# Control of the mean nearest-neighbour distance of GaInSbAs (Cm) by pressure

We determine, with r2SCAN in VASP, the pressure at which GaInSbAs (Cm) attains a mean nearest-neighbour distance of 2.546 Å to within 0.001 Å. Calculations are available only at 0, 0.5, 1, 1.5 and 2 GPa.

At 1.5 GPa, the result is 2.552 Å. The result so far is too high. Given that pressure usually brings the atoms closer together, 2 GPa is run next and yields 2.545 Å. The result lies within tolerance, so the search stops after two runs. By interpolation, the value 2.546 Å itself corresponds to about 1.929 GPa.